## Adjusting strain along [100] under uniaxial stress to reach a target volume per atom for Ca2V2O5 (Pbam)

At which strain along [100] under uniaxial stress does the volume per atom of Ca2V2O5 (Pbam) reach 11.84 Å³, within 0.01 Å³? I answer this with PBE calculations in VASP 6.6.1. The workflow only runs at a fixed set of settings, so I can choose among -2.4, -1.2, 0, +1.2 and +2.4 % and no other values.

My first run is at +1.2 % and gives 11.99 Å³. At this point the result was too high. It is known that stretching a crystal usually gives it more volume, so the next run used 0 % and gave 11.94 Å³. From the last two runs, a linear estimate gives roughly -2.4 %. I use -2.4 %, as close as the settings allow, and get 11.84 Å³. The search is complete after three runs, as the result falls within the tolerance.